## Finding the pressure that gives NiCuRu (Imm2) a target lattice parameter a

At which pressure does the lattice parameter a of NiCuRu (Imm2) come to 2.496 Å, within 0.001 Å? To answer this, PBEsol calculations are run in GPAW at several settings. The set of settings for which runs can be carried out is fixed to 0, 2.5, 5, 7.5 and 10 GPa.

At 0 GPa, the first calculation gives 2.523 Å. Because pressure usually shortens the lattice parameters, and the value so far is too high, the workflow moves to 2.5 GPa. This run gives 2.516 Å. From the last two runs, a linear estimate puts the target at about 9.6 GPa. The run is made at 10 GPa, the nearest available setting, and gives 2.496 Å. With this result inside the tolerance, the workflow stops, having used three runs in total.

For reference, the following table gives each run in sequence, as it was performed.

| pressure (GPa) | a (Å) |
|---|---|
| 0 | 2.523 |
| 2.5 | 2.516 |
| 10 | 2.496 |